For PtSb2 (Pa-3), the mean nearest-neighbour distance should reach 2.6460 Å, within 0.0030 Å. The task is to find the biaxial strain in the (001) plane at which this happens. Each run is an mBEEF calculation in VASP 6.6.1. Runs are possible only at the following settings: -2.25, -1.5, -0.75 and 0 %.

The first run, at 0 %, gives 2.6646 Å.

So far the result is too high. Since stretching a crystal usually moves its atoms apart, the next setting should be −0.75 %. The run with −0.75 % gives 2.6508 Å.

The last step was in the right direction. More of the same change is needed. The run at −1.5 % gives 2.6373 Å.

The settings −1.5 % and −0.75 % are neighbours. The target of 2.6460 Å lies between their results. Neither result is within the tolerance. The closest one is −0.75 %, with 2.6508 Å. A straight line between the two results reaches the target at about −1.02 %.